## Matching a target density of states near the Fermi level within crystals of space group P4mm

Calculations with PBE in CP2K 2026.2 are used, one candidate at a time, to find which of 12 crystals of space group P4mm reaches a density of states near the Fermi level of 0.696 states/eV per atom, allowing 0.020 states/eV per atom. Atomic positions and cells were taken from a prior relaxation with rev-vdW-DF2. The mean atomic mass of every candidate is already known and is listed below.

| candidate | mean atomic mass (u) |
|---|---|
| W4PCl | 133.63 |
| Cr2GePbO6 | 47.98 |
| MgCu3S4 | 42.90 |
| CdSnSe2 | 97.27 |
| W4PI | 148.87 |
| CoRhSb2O6 | 50.14 |
| W4PBr | 141.04 |
| CdCu3S4 | 53.91 |
| CdSnTe2 | 121.58 |
| CuSn3O4 | 60.46 |
| GeSnTe2 | 111.63 |
| ZnCu3S4 | 48.03 |

Among crystals of space group P4mm, a higher mean atomic mass has generally gone together with a higher density of states near the Fermi level in earlier results, which helps to decide which candidate to try. The search opens with MgCu3S4, for which the result is 0.339 states/eV per atom. Since the result lies below the target, the next candidate should have a higher mean atomic mass. The crystal W4PCl, with 133.63 u, gives 0.683 states/eV per atom. The calculation for W4PCl gives 0.683 states/eV per atom, close enough to 0.696 states/eV per atom. In all, two runs were needed.